For Nb3V3S8 (Pm), find the biaxial strain in the (100) plane that gives a volume per atom of 17.70 Å³, within 0.04 Å³. Method PBEsol, program GPAW. The settings are limited to -1.2, 0, +1.2 and +2.4 %.

Start at -1.2 %, giving 17.19 Å³.

Value too low. Because stretching a crystal usually gives it more volume, the search moves to +1.2 %. Result: 17.68 Å³.

The target of 17.70 Å³ is met within tolerance, so the search stops here.